## Search over thickness of a film with (11-20) faces for the target density of states near the Fermi level of ZrHfN2 (P-6m2)

We looked for the thickness of a film with (11-20) faces at which the density of states near the Fermi level of ZrHfN2 (P-6m2) comes to 0.663 states/eV per atom, allowing a tolerance of 0.008 states/eV per atom. Each run used PBE in VASP 6.6.1. Bear in mind that we can only look at 4.8, 6.3, 7.9 and 9.5 Å, since those are the settings for which runs can be done here.

At 9.5 Å, the starting point, the result is 0.508 states/eV per atom. The first run sat at one end of the available settings and its value came out too low. That leaves only the settings on one side, so the next run uses 7.9 Å, which gives 0.539 states/eV per atom. The direction was right, but the step fell short. The next run, at 6.3 Å, gives 0.552 states/eV per atom. Still short of the target, though in the right direction. A run further along, at 4.8 Å, yields 0.663 states/eV per atom. That meets the target within the tolerance, which ends the search after four runs.

The following table gathers the runs described above, listed in the sequence in which they were made.

| thickness (Å) | DOS within 0.2 eV of the Fermi level (states/eV per atom) |
|---|---|
| 9.5 | 0.508 |
| 7.9 | 0.539 |
| 6.3 | 0.552 |
| 4.8 | 0.663 |